Among 10 films that contain iron, the aim is one with a net spin moment per atom of 1.2 μB, within 0.1 μB. Candidates are calculated one after another with PBE in GPAW. The density of states near the Fermi level for each candidate, from earlier calculations:

| candidate | crystal structure | film | DOS within 0.2 eV of the Fermi level (states/eV per atom) |
|---|---|---|---|
| NaLiFe2As2(100) | – | 8 Å, Na at the surface | 0.5 |
| Ga2Fe3Co5(110) | – | 10 Å, Ga at the surface | 0.5 |
| MnGaFePt(110) | F-43m | 8.5 Å | 1.0 |
| Fe2CoAg(110) | Pmmm | 4.3 Å | 1.1 |
| Fe3Ni5Cu2(110) | – | 9 Å, Cu at the surface | 0.8 |
| FeSi(10-10) | – | 7 Å, Si at the surface | 0.9 |
| NaFeAs(100) | – | 8 Å, As at the surface | 0.5 |
| MnFeNi2(110) | P4/mmm | 3.7 Å | 1.0 |
| KFe2As2(101) | I4/mmm | 7.2 Å | 0.7 |
| Fe2PdPt(110) | P4/mmm | 7.7 Å | 1.0 |

Earlier results for films that contain iron show that those with a higher density of states near the Fermi level mostly have a larger net spin moment per atom. I used this to choose the candidates. The first candidate is MnFeNi2(110), with a net spin moment per atom of 2.1 μB. Above the target. KFe2As2(101) has a lower density of states near the Fermi level, 0.7 states/eV per atom, and gives 0.7 μB. The last two results give a linear estimate of about 0.8 states/eV per atom for the density of states near the Fermi level. Among the remaining candidates, Fe3Ni5Cu2(110) is nearest at 0.8 states/eV per atom. It gives 1.2 μB. That meets the target of 1.2 μB, and the search stops after three runs.